Question: at which pressure does the transverse speed of sound of PtS (P4_2/mmc) reach 1.47 km/s, within 0.02 km/s? Calculations with PBEsol in Quantum ESPRESSO answer it. The accessible settings are limited to 0, 3, 6 and 12 GPa.

Starting at 3 GPa, the result is 1.74 km/s. Since the value is too high and the direction is not yet known, the next run is at 6 GPa. It gives 1.66 km/s. A linear estimate from the last two runs gives about 13.1 GPa. The next run uses the nearest setting, 12 GPa, and gives 1.46 km/s. The result is close enough to 1.47 km/s, and the search is complete after three runs.